### Screening crystals that contain silicon for a target refractive index

The aim is to find which of 11 crystals that contain silicon has a refractive index of 2.967, within 0.050. The refractive index is calculated for one candidate at a time with LDA in the unnamed plane-wave code.

The minimum direct gap of each candidate is known from earlier calculations and is listed below.

```
candidate  structure  minimum direct gap (eV)
SiO2          P3_121                      6.1
Si3Ge3N8        Imm2                      2.1
HfSi5N8          I-4                      3.5
Li2SiO3       Cmc2_1                      5.7
SiGeO4          Cmmm                      3.4
SiSn3C4        P-43m                      1.8
CaSiF6         Fm-3m                      7.4
SnSiO4          Cmmm                      2.4
Si5GeN8          I-4                      3.9
Si3SnC4        P-43m                      1.8
TiSi5N8          I-4                      2.7
```

The candidates are crystals that contain silicon. For such crystals that contain silicon, earlier results link a larger minimum direct gap with a lower refractive index in most cases. The choice relies on this link.

Starting with SiO2, the result is 1.593. To bring the value up, SiSn3C4 is calculated next, with a smaller minimum direct gap of 1.8 eV. It yields 3.000. This is within the tolerance. The search ends after two runs with this crystal.